# Finding the right strain along [111] under uniaxial stress for the transverse strain of K2O (antifluorite)

We looked for the strain along [111] under uniaxial stress that brings the transverse strain of K2O (antifluorite) to 0.647 %, with a tolerance of 0.060 %, using PET-OMAD-S in UPET. The runs were limited to -1.6, -0.8, +0.8 and +1.6 %, so no other settings were available to us.

We started at +1.6 % and got -0.574 %. Our current value is too low. From physics we expect that a crystal that is stretched in one direction usually shrinks across it. Following that, we chose -0.8 %, and it gave 0.316 %. Following a straight line through the two latest points, the target should be at roughly -1.69 %. At -1.6 %, the closest setting available, we get 0.641 %. This meets the target of 0.647 % within the tolerance, which ends the search.

The table that follows gives each of these runs in the order they were performed.

| strain (%) | transverse strain (%) |
|---|---|
| 1.6 | -0.574 |
| -0.8 | 0.316 |
| -1.6 | 0.641 |